The question: at which pressure does the lattice parameter c of Si2Ge5C3 (Cm) reach 4.66 Å, within 0.01 Å? We answer it with PBEsol calculations in CP2K 2026.2. Runs are possible only at 0, 4, 8 and 12 GPa.

The first run is at 0 GPa. It gives 4.85 Å. So far the value is too high. Physics helps here: pressure usually shortens the lattice parameters. The next run therefore uses 4 GPa and gives 4.77 Å.

A straight line through the last two runs reaches the target at about 9.5 GPa. The nearest available setting is 8 GPa. It gives 4.71 Å. The linear estimate from the last two runs is about 11.3 GPa. We take 12 GPa, the closest available setting. The result is 4.66 Å. This meets the target of 4.66 Å. The search took four runs.